**Dependence of the change in volume per atom of InAlN2 (P3m1) on pressure**

Aim: to find the pressure at which the change in volume per atom of InAlN2 (P3m1) reaches -2.55 %, within 0.10 %. Method: r2SCAN calculations in VASP 6.6.1. The protocol allows calculations at 1.5, 3, 4.5 and 6 GPa and at no intermediate or further settings.

Starting at 3 GPa, the calculation yields -1.71 %. Above target, direction unknown. Second run at 4.5 GPa: -2.51 %. This is within the tolerance, and the search ends.